At which pressure does the density of Zn3GaInO6 (R3m) reach 6.20 g/cm³, within 0.03 g/cm³? This section answers the question with PBE calculations in VASP. The runs can only be made at the following settings: 0, 5, 10 and 15 GPa.

The search begins with a run at 0 GPa, which gives 5.85 g/cm³. We know that pressure raises the density. With the current value too low, this points to 5 GPa as the next setting, which gives 6.04 g/cm³. A straight line through the last two runs reaches the target at about 9.2 GPa. The nearest available setting is 10 GPa, which gives 6.22 g/cm³. Since this is close enough to 6.20 g/cm³, the search is complete.